Sought is the biaxial strain in the (0001) plane at which Si (P6_3/mmc) has a band gap of 0.511 eV (within 0.005 eV). Calculations with PW91 in SIESTA 5.4.2 are used for this. Runs can be performed at the following settings only: 0, +1, +2 and +3 %.

First, +2 % is tried. This gives 0.498 eV. This is too low, and with one run it is not yet known which way to go. A second run is made at +1 %, giving 0.513 eV. This result is accepted, as it falls within the tolerance of the target. The search required two runs. By interpolation between runs, the exact value of 0.511 eV corresponds to about +1.13 %.